The question here is which pressure gives Te (P3_121) a Poisson's ratio of 0.2343, within 0.0010, and we settled it with r2SCAN calculations in VASP 6.6.1. The available runs are restricted to 0, 0.5, 1, 1.5 and 2 GPa, and intermediate settings were not computed.

The search began at 0.5 GPa, where the value is 0.2284. That falls short of the target. To learn which way to move, we ran a second calculation at 0 GPa, with a result of 0.2179. A linear estimate from the last two runs points to about 0.78 GPa. We used 1 GPa, as near to this as possible, and found 0.2339. The target, 0.2343, is thus reached within the tolerance after three runs, and the search ends.